Calculations with PBE in VASP are used to find the biaxial strain in the (0001) plane at which the strain normal to the plane of HfTiCrN3 (P3m1) comes to −1.79 %, within 0.20 %. For this question the available settings are -2, -1, +1 and +2 %. No other values can be computed.

The result of the first run, at −2 %, is 1.73 %. It is known that a crystal that is stretched in a plane usually gets thinner across it. As the value obtained so far is too high, the search moves to −1 %, and the result there is 0.88 %.

Following a straight line through the last two runs, the target lies near +2.1 %. The next run uses +2 %, the nearest setting, and gives −1.92 %. At +2 %, the value of −1.92 % meets the target of −1.79 %, after three runs.